# Identifying a crystal with the target volume per atom among crystals of space group Cmce

Candidates from 8 crystals of space group Cmce are calculated one by one with PBE+U in VASP until one has a volume per atom of 23.1 Å³ within 0.3 Å³.

Each candidate's mean atomic mass, already known, is listed in the table.

```
candidate  mean atomic mass (u)
V2Fe3O8                   30.57
KBaCoO3                   47.23
Eu2AlRu2                 106.61
RbBaCoO3                  54.95
Ca4Fe2O7                  29.54
CsBaCoO3                  62.86
BaNaFeO3                  44.03
Mg4V2O7                   23.93
```

Earlier results for crystals of space group Cmce show that those with a higher mean atomic mass mostly have a larger volume per atom, which guides the choice.

First, RbBaCoO3 is calculated, giving 18.5 Å³.

Being too low, the result calls for a higher mean atomic mass. CsBaCoO3, with 62.86 u, gives 19.4 Å³.

This is too low, so a crystal with a higher mean atomic mass follows: Eu2AlRu2 (106.61 u), which gives 22.9 Å³.

The search therefore ends here, with this crystal as the one sought.